The question is which of 14 crystals that contain phosphorus has a density of 4.5 g/cm³, within 0.2 g/cm³. I calculate the density for one candidate at a time with r2SCAN in GPAW. Known beforehand is the mean atomic mass of each candidate, as listed here:

| candidate | structure | mean atomic mass (u) |
|---|---|---|
| AlIn5P6 | Pmm2 | 66 |
| In4AsP3 | Pm | 78 |
| TaNbP2 | R-3m | 84 |
| B2AsP | P-4m2 | 32 |
| LiPSe2 | Cm | 49 |
| GaP | rock salt | 50 |
| ZrPbPI | R3m | 114 |
| Al2AsP | P3m1 | 40 |
| SrPd2BiP | I4mm | 108 |
| Hf3P2S3 | P-62m | 87 |
| RbWP2F | P4/mmm | 70 |
| AgPSe2 | C2/m | 74 |
| TaNbAsP | Cm | 95 |
| K4Li2AsP | Amm2 | 35 |

For crystals that contain phosphorus, earlier results show the mean atomic mass and the density mostly rising together: a higher mean atomic mass, a higher density. I choose the candidates with this in mind.

For the first candidate, AgPSe2, the result is 5.2 g/cm³. The value is above the target. I move to AlIn5P6, whose mean atomic mass is lower (66 u), and obtain 4.4 g/cm³. The result is close enough to 4.5 g/cm³, so this crystal is my answer.